Biaxial strain in its plane required for a given minimum direct gap of GeSnSe2 (single layer)

Calculations with rev-vdW-DF2 in Quantum ESPRESSO 7.5 are used to find the biaxial strain in its plane that brings the minimum direct gap of GeSnSe2 (single layer) to 1.299 eV within 0.005 eV. Calculations are available only at the following settings: 0, +1.2, +2.4 and +3.6 %.

The first run, at 0 %, gives 1.256 eV. The first run used the setting at one end of the available range, and its result was too low. Only settings on one side therefore remain, and the next run uses +1.2 %. It gives 1.296 eV. The result is close enough to the target, and the search stops after two runs.